Pressure needed for a target density in W (bcc)

At which pressure does the density of W (bcc) reach 19.699 g/cm³, within 0.030 g/cm³? Calculations with PET-OMAD-S in UPET 0.3.1 answer this. Values are available at 0, 2, 4 and 8 GPa. Other settings have no entries.

The first run, at 0 GPa, gives 19.437 g/cm³. The current value is too low. The next setting is 4 GPa, because pressure raises the density. The result is 19.697 g/cm³. The target is met within the tolerance. The search ends after two runs.